## Search among crystals that contain oxygen by Debye temperature

Among 11 crystals that contain oxygen, a crystal with a Debye temperature of 297.4 K within 10.0 K is sought. The Debye temperature is calculated for one candidate at a time, with MACE-MPA-0 in MACE. For every candidate, the mean atomic mass is available in advance, as listed here.

| candidate | structure | mean atomic mass (u) |
|---|---|---|
| BaSrHfTiO6 | I-4 | 54.7 |
| Cu4SiGeSn2O12 | R3 | 39.2 |
| Li8TiSnO8 | Amm2 | 19.4 |
| LuNbO4 | P2_1 | 55.3 |
| Y2ScAlO6 | R-3 | 34.6 |
| HfSiGeSnO8 | P2 | 43.8 |
| Gd4BiSbO4 | P4/mmm | 102.4 |
| NaZr2BiO6 | Fm-3m | 51.0 |
| La3PrCl4O4 | I4mm | 63.6 |
| Mg2WMoH4O10 | P1 | 27.4 |
| LiCuRu2O6 | R32 | 36.9 |

For crystals that contain oxygen, earlier results indicate that the Debye temperature is mostly lower where the mean atomic mass is higher. Candidates are chosen accordingly.

A value of 391.1 K is calculated for the first candidate, Mg2WMoH4O10. A higher mean atomic mass is sought because the last value is too high. The candidate NaZr2BiO6 (51.0 u) is taken and gives 446.0 K. For NaZr2BiO6, the result departs from the target, against the expected tendency. This shows that more than the mean atomic mass is involved. The search proceeds. With the result too high, Gd4BiSbO4 is calculated next, as its mean atomic mass of 102.4 u is higher. The value obtained is 242.4 K. As the last value lies below the target, La3PrCl4O4, with a lower mean atomic mass of 63.6 u, follows. It yields 292.2 K. The target of 297.4 K is met, so this is the crystal that was looked for.